The task is to find, among 11 crystals of space group Pm-3n, a crystal with a density of states near the Fermi level of 0.95 states/eV per atom. The tolerance is 0.03 states/eV per atom. The calculations use LDA (VWN) in FLEUR, one candidate at a time. All structures had already been relaxed with PBEsol. This is a different method from the one used for the values.

The following table gives one known value per candidate, the mean atomic mass.

```
candidate  mean atomic mass (u)
Zr3Tl                       120
V3Ni                         53
Re3Ge                       158
Zr3Sn                        98
Zr3Hg                       119
V3Ge                         56
V3Ir                         86
Nb3Rh                        95
V3Sn                         68
V3Pt                         87
V3Si                         45
```

Among crystals of space group Pm-3n, a higher mean atomic mass mostly goes with a lower density of states near the Fermi level. Earlier results show this. We use it to choose the next candidate.

First, Zr3Sn is calculated. Its density of states near the Fermi level is 1.42 states/eV per atom. This result is too high. A crystal with a higher mean atomic mass is tried next. That is Re3Ge, with a mean atomic mass of 158 u. It gives 0.93 states/eV per atom. This is within the tolerance of the target. This crystal is the one we were looking for.